Which of the films with (010) faces has the ionisation energy we want

Which of these 9 films with (010) faces has an ionisation energy of 4.49 eV, within 0.09 eV? We'll check them one by one, using PBE in VASP 6.6.1.

First, the band gap of each candidate. These come from earlier calculations.

| candidate | crystal structure | film | band gap (eV) |
|---|---|---|---|
| SrLiSbS3(010) | P2_1/c | 12.4 Å | 1.0 |
| NbVO5(010) | Cm | 5.6 Å | 2.1 |
| MgZnCd2Te4(010) | Cm | 4.6 Å | 2.2 |
| SiGe(010) | Imm2 | 17.8 Å, H-capped | 0.9 |
| ZrTiO4(010) | Pc | 5.0 Å | 3.2 |
| BiSbO4(010) | Cmmm | 14.9 Å | 1.3 |
| BeCd2Se2S(010) | Imm2 | 6.1 Å | 1.3 |
| Mg4CdO5(010) | Immm | 8.8 Å | 2.1 |
| PbCO3(010) | Pnma | 10.5 Å | 3.4 |

Earlier results on films with (010) faces tell us something. Band gaps and ionisation energies mostly rise together there. A larger band gap points to a higher ionisation energy. That guides the search.

For PbCO3(010), the ionisation energy is 6.74 eV. That's our starting point. That's above the target. We go for a smaller band gap: BiSbO4(010), with 1.3 eV. Result: 6.02 eV. Too high. So next we want a smaller band gap. That's SiGe(010), at 0.9 eV. It gives 4.47 eV. Good. This is the crystal we wanted.